Searching over the biaxial strain in the (100) plane for a wanted maximum zone-centre phonon frequency without LO shift in Sr2PdO3 (Immm)

The aim is to find the biaxial strain in the (100) plane at which Sr2PdO3 (Immm) has a maximum zone-centre phonon frequency without LO shift of 548.2 cm⁻¹, to within 5.0 cm⁻¹. The runs use MACE-MPA-0 in MACE. Calculations can be done at -1.5, -0.75, 0, +0.75 and +1.5 % and at no other setting.

The search begins at −1.5 %, with a result of 579.0 cm⁻¹. Too high on the first run, at the edge of the range. Only one direction is left to search. With −0.75 %, the result is 549.5 cm⁻¹. With 549.5 cm⁻¹ at −0.75 %, the target is met after two runs.